### Finding the shear strain between [110] and [001] that gives AlP (zinc blende) the band gap we want

At what shear strain between [110] and [001] does the band gap of AlP (zinc blende) reach 1.38 eV, to within 0.01 eV? In this example we answer that question with PBEsol calculations in GPAW 26.7.0. Only the following settings are available for the runs: 0, +0.75, +1.5 and +2.25 %.

Starting at 0 %, we obtain 1.45 eV. Our first run sat at one end of the range of settings, and the value it gave was too high. The only way forward is towards the other end, so we try +0.75 % next and obtain 1.42 eV. Using a linear estimate based on the last two runs, the target should lie at about +1.75 %. We try +1.5 %, the nearest available setting, which gives 1.38 eV. That is close enough to the target of 1.38 eV, and we can stop.